## Share of Ga replaced by Ge required for a target distance to the site's neighbours in Ga4Te2SeS (sheet)

The share of Ga replaced by Ge at which Ga4Te2SeS (sheet) has a distance to the site's neighbours of 2.6014 Å (tolerance 0.0040 Å) is determined from a series of PBEsol calculations with VASP 6.6.1. Calculations are available only at 0, 6.25, 12.5 and 25 %.

At 12.5 %, the calculation yields 2.5838 Å. This is too low. The direction of the dependence is not yet known, so a second run is made at 25 %. It gives 2.5996 Å. The deviation from the target 2.6014 Å is within the tolerance, so the search stops here.